Suppose we need a Debye temperature of 470.23 K, within 10.00 K, and have 13 crystals that contain potassium to choose from. Using PBEsol in VASP, we calculate the Debye temperature of one candidate after another. We start from the volume per atom values of the candidates, which come from earlier calculations:

| candidate | structure | volume per atom (Å³) |
|---|---|---|
| K3NaI4 | Pm-3m | 40.867 |
| CsKPdF6 | F-43m | 18.097 |
| KBa2BrO6 | Fm-3m | 14.802 |
| KHgSe | C2/m | 30.186 |
| K2Y2SO3 | Pm | 18.336 |
| KNaCl2 | P4/mmm | 26.733 |
| K2TaBiO6 | Amm2 | 13.710 |
| KTaO3 | R-3 | 15.141 |
| K2AgAs | Cmcm | 29.018 |
| K2HI | P4/mmm | 36.952 |
| K2MgZnF6 | Fm-3m | 13.004 |
| K2TaSbO6 | Fm-3m | 12.608 |
| KPbF3 | cubic perovskite | 21.656 |

Earlier results for crystals that contain potassium show that those with a larger volume per atom mostly have a lower Debye temperature. We use this to guide the choice. We start with K2HI. Its Debye temperature comes out as 173.24 K. Too low. We pick a crystal with a smaller volume per atom, CsKPdF6 (18.097 Å³), and get 169.14 K. Against the rule of thumb, CsKPdF6 took us away from the target. The volume per atom alone does not decide the result, so the search goes on. Since the value is too low, the next candidate has a smaller volume per atom: K2TaSbO6 with 12.608 Å³, giving 629.55 K. Draw a straight line through the last two results: it reaches the target at a volume per atom of about 14.507 Å³. Among those left, KBa2BrO6 with 14.802 Å³ is nearest. Its result is 360.93 K. The last two results give a linear estimate of about 13.909 Å³ for the volume per atom. Of the remaining crystals, K2TaBiO6, at 13.710 Å³, is nearest, and it gives 466.58 K. So this is the crystal we wanted, found after five runs.